This section looks for the biaxial strain in the (110) plane at which GaInTe2 (I4/mcm) has an in-plane stress of 0.784 GPa. A deviation of 0.100 GPa is allowed. The calculations use HSE06 in VASP 6.6.1. We were limited to runs at -2, -1, +1 and +2 %.

I started at -2 %. This gives -1.227 GPa.

So far the result is too low. Since more stretching needs more tensile stress, the next setting should be +1 %. The run with +1 % gives 0.532 GPa.

The value moved toward the target, but it did not reach it. So I went further, to +2 %. The result is 1.011 GPa.

The target of 0.784 GPa cannot be met with the available settings. It lies between the results of the neighbours +1 % and +2 %. Both results are outside the tolerance. The nearest is +2 %, at 1.011 GPa. The target would be reached at about +1.5 % on a straight line between them.